# Tuning the mean nearest-neighbour distance of ZnCdTe2 (R3m) by biaxial strain in the (0001) plane

Calculations with PET-OMat-S in UPET are used to find at which biaxial strain in the (0001) plane the mean nearest-neighbour distance of ZnCdTe2 (R3m) equals 2.709 Å, within 0.002 Å. Calculations are available only at -2, -1, 0, +1 and +2 %.

The first run, at 0 %, gives 2.728 Å.

The value found up to this point is too high. Stretching a crystal usually moves its atoms apart, so the search moves to -1 %, where the result is 2.719 Å.

The last two runs, joined by a straight line, point to about -2.1 %. The nearest setting on offer is -2 %. It gives 2.710 Å.

This meets the target of 2.709 Å within the tolerance, which ends the search.